Among 8 crystals that contain carbon, the aim was to find one whose maximum zone-centre phonon frequency without LO shift is 2197 cm⁻¹, give or take 90 cm⁻¹. Each candidate was calculated in turn with PET-OMAD-S+D3(BJ), using UPET 0.3.1.

The candidates' mean nearest-neighbour distances, from calculations done earlier, are set out in this table:

| candidate | mean nearest-neighbour distance (Å) |
|---|---|
| Ag2CO3 (P2_1/m) | 1.588 |
| Si4SnC5 (P3m1) | 1.896 |
| MgC2 (C2/c) | 1.585 |
| HfSi5C6 (P3m1) | 1.898 |
| H3C8N2O2 (P2_1) | 1.213 |
| HC2 (P2_1/c) | 1.203 |
| SiC (P6_3mc) | 1.875 |
| Si5PbC6 (P31m) | 1.901 |

Past results for crystals that contain carbon show the mean nearest-neighbour distance and maximum zone-centre phonon frequency without LO shift moving in opposite directions for the most part, with a larger mean nearest-neighbour distance generally meaning a lower maximum zone-centre phonon frequency without LO shift. That shaped the order of the search.

For Si4SnC5, the first candidate, the maximum zone-centre phonon frequency without LO shift came out as 918 cm⁻¹. The value falls short, which calls for a smaller mean nearest-neighbour distance. Ag2CO3, with 1.588 Å, gave 1491 cm⁻¹. Fitting a straight line to the last two results gives a mean nearest-neighbour distance of 1.209 Å or so for the target. Among the rest, H3C8N2O2 is closest at 1.213 Å, and its value came to 3157 cm⁻¹. That is too high, so the next candidate had a larger mean nearest-neighbour distance: MgC2, at 1.585 Å. It gave 1892 cm⁻¹. I've come to the end of the search without finding a match. Going by the results so far and the rule we've been searching by, the crystal we want should have a mean nearest-neighbour distance between 1.213 Å and 1.585 Å, but none of the candidates I haven't yet tried falls in that range. Over four runs in all, the nearest I got was MgC2, at 1892 cm⁻¹.